### Target band gap for HfS2 (single layer): a search over share of S replaced by Se

The aim is to find the share of S replaced by Se at which HfS2 (single layer) has a band gap of 0.930 eV, to within 0.010 eV. I use PBEsol in GPAW 26.7.0. Runs are available at 0, 16.7, 83.3 and 100 % and at no other settings.

The first run, at 83.3 %, gives 0.806 eV. Too low so far. I probe 0 % to see which way the value moves, and obtain 0.980 eV. The linear estimate from the last two runs is about 24 %. I run the closest setting, 16.7 %, and get 0.932 eV. It matches the target of 0.930 eV within the tolerance. Search complete.

All runs from this brief appear below in the order in which they were made.

\begin{tabular}{lr}
\hline
share replaced (\%) & band gap (eV) \\
\hline
83.3 & 0.806 \\
0 & 0.980 \\
16.7 & 0.932 \\
\hline
\end{tabular}